## Search for the share of In replaced by Al that gives GaIn3O6 (R3) a target maximum zone-centre vibration frequency

Target: a maximum zone-centre vibration frequency of 717.0 cm⁻¹ for GaIn3O6 (R3), within 5.0 cm⁻¹, reached by adjusting the share of In replaced by Al. Each run is a PBEsol calculation in the unnamed plane-wave code. Runs are restricted to the settings 0, 33.3, 66.7 and 100 %.

The first run is made at 33.3 %. Result: 644.9 cm⁻¹. This is too low. With one run, the direction is not yet known, so a second run is made at 0 %, giving 608.7 cm⁻¹. A linear estimate from the last two runs puts the target near 100 %. The closest setting available is 100 %, which gives 716.3 cm⁻¹. This result lies within the tolerance, so no further runs are needed. Total: three runs.